Here the question is at which biaxial strain in the (110) plane the volume per atom of Ba2TiSnO6 (Fm-3m) comes to 14.20 Å³ (within 0.02 Å³). Calculations with PBE in VASP 6.6.1 provide the answer. Runs are available at 0, +0.75, +1.5 and +2.25 % and at no other settings.

A first run at 0 % returns 13.77 Å³. The value so far is too low. Since stretching a crystal usually gives it more volume, the next run moved to +0.75 %, which gave 13.92 Å³. A straight line through the last two runs reaches the target at about +2.15 %. The nearest available setting is +2.25 %, which gives 14.21 Å³. That result lies within the tolerance, and no further runs were needed. The search took three runs in total.

The table below lists all of the runs described above, in the order in which they were carried out.

```
strain (%)  volume per atom (Å³)
0                          13.77
0.75                       13.92
2.25                       14.21
```